At which strain along [010] under uniaxial stress does the density of states near the Fermi level of ScNbFe2Mo2 (Imm2) come to 0.972 states/eV per atom, within 0.005 states/eV per atom? This is answered by TPSS calculations carried out in VASP 6.6.1. The crystal structures were relaxed with PBEsol before these calculations. Only -1, -0.5, 0, +0.5 and +1 % are supported as settings for new runs.

Starting at 0 %, the result is 1.016 states/eV per atom. The value is too high. To find which way to go, a run at -1 % is made, giving 1.066 states/eV per atom.

Linear estimation from the last two runs gives about +0.88 %. The run is made at +1 %, the closest available, with the result 0.973 states/eV per atom. This is within the tolerance, and the search ends.

For reference, the runs are tabulated below in the order of execution.

```
strain (%)  DOS within 0.2 eV of the Fermi level (states/eV per atom)
0                                                               1.016
-1                                                              1.066
1                                                               0.973
```